The task is to find the pressure that brings the band gap of MoTeO6 (P4/mbm) to 0.855 eV, within 0.020 eV. Each run is an r2SCAN calculation in VASP 6.6.1. Only the settings 0, 5, 10, 15 and 20 GPa are open to us.

The search starts at 0 GPa, which gives 0.575 eV. The first run used an extreme setting. Its value is too low. Only settings on one side remain. The next run uses 5 GPa. It gives 0.723 eV. The last two runs define a straight line. That line hits the target at roughly 9.5 GPa. The run at 10 GPa, the nearest setting, gives 0.845 eV. This meets the target within the tolerance. The search took three runs.